# A target formation energy among crystals that contain indium

Which of 11 crystals that contain indium has a formation energy of -1.1036 eV/atom, within 0.0800 eV/atom? We calculated the formation energy for one candidate at a time with LDA in CP2K. The candidates with their known mean atomic mass:

| candidate | mean atomic mass (u) |
|---|---|
| GaIn3O6 (R3) | 51.02 |
| Cr3InN (Pm-3m) | 56.96 |
| InTe (Pnnm) | 121.21 |
| YScIn2N4 (P3m1) | 52.44 |
| Al2InSbP2 (I-4m2) | 58.75 |
| Sc2InN3 (P-3m1) | 41.13 |
| Al3InO6 (R3) | 29.18 |
| GaInSe2 (P-3m1) | 85.62 |
| InSi (I-4m2) | 71.45 |
| In4As3P (Pmm2) | 89.38 |
| In4BSb4As (R-3m) | 103.21 |

Among earlier results for crystals that contain indium, those with a higher mean atomic mass mostly have a higher formation energy, which guides the choice here.

The search starts with Sc2InN3, giving -1.5818 eV/atom.

Since the value falls short, we chose YScIn2N4, with a higher mean atomic mass of 52.44 u, and obtained -1.0911 eV/atom.

This crystal matches the target of -1.1036 eV/atom, and the search stops.